### Finding the biaxial strain in the (0001) plane that gives TiPtTe2Se2 (P3m1) the wanted volume per atom

Task: find the biaxial strain in the (0001) plane at which the volume per atom of TiPtTe2Se2 (P3m1) reaches 22.73 Å³, within 0.03 Å³. We answer this with PBE+D3(BJ) calculations in VASP 6.6.1. Pick the setting from this list: -0.75, 0, +0.75 and +1.5 %. Other values cannot be run.

At 0 %, the first run gives 22.92 Å³. With -0.75 % we get 22.74 Å³. We chose this setting because the last value was too high and stretching a crystal usually gives it more volume. We are close enough to 22.73 Å³ now, so we stop. In total we made two runs.